Calculations with MACE-MPA-0 in MACE are used to find the biaxial strain in the (010) plane at which ScAl2GaN4 (Cm) has a mean nearest-neighbour distance of 1.9508 Å, to within 0.0010 Å. The choice is limited to 0, +0.8, +1.6 and +2.4 %, because runs were possible only at these settings.

We start at 0 %, which gives 1.9315 Å. Up to this point the value was too low. It is known that stretching a crystal usually moves its atoms apart, so the search moved to +0.8 % and obtained 1.9389 Å. The last two runs give a linear estimate of about +2.09 %. The nearest setting to this is +2.4 %, where the result is 1.9541 Å. Between +0.8 % and +2.4 % the result passes the target, and a run at +1.6 % within this range gives 1.9467 Å. The search ended without a match. Between the adjacent settings +1.6 % and +2.4 % the result passes 1.9508 Å, but neither setting is within the tolerance. The best is +2.4 %, with 1.9541 Å, and a straight line between the two points reaches the target at about +2.04 %.